**Finding a target minimum direct gap among crystals of two elements**

Sought here is a crystal among 10 crystals of two elements with a minimum direct gap of 4.566 eV, within 0.100 eV. Values come from PBE+D3(BJ) in the unnamed plane-wave code, one candidate at a time.

From earlier calculations, each candidate has a known formation energy:

```
candidate	formation energy (eV/atom)
CdCl2 (CdI2 type)	-1.2098
MoSe2 (P6_3/mmc)	-0.6799
PbI2 (R-3m)	-0.9383
HfCl4 (C2/c)	-1.9515
Bi2Te3 (R-3m)	-0.2321
HfO2 (Pca2_1)	-3.5093
Sb2Se3 (Pnma)	-0.2653
ZrO2 (CdI2 type)	-3.2083
NiO2 (P-3m1)	-0.6913
SnO2 (I-42d)	-1.2998
```

Among crystals of two elements, earlier results show that a higher formation energy mostly goes with a smaller minimum direct gap, and the choice follows this.

With MoSe2 as the starting point, the result is 1.460 eV. Below target, so the search moves to a lower formation energy: ZrO2 at -3.2083 eV/atom gives 4.426 eV. Drawing a straight line through the last two points suggests a formation energy of roughly -3.3276 eV/atom, so HfO2 (-3.5093 eV/atom) is next. It gives 4.607 eV. This crystal is the one sought, matching 4.566 eV. The search ends after three runs.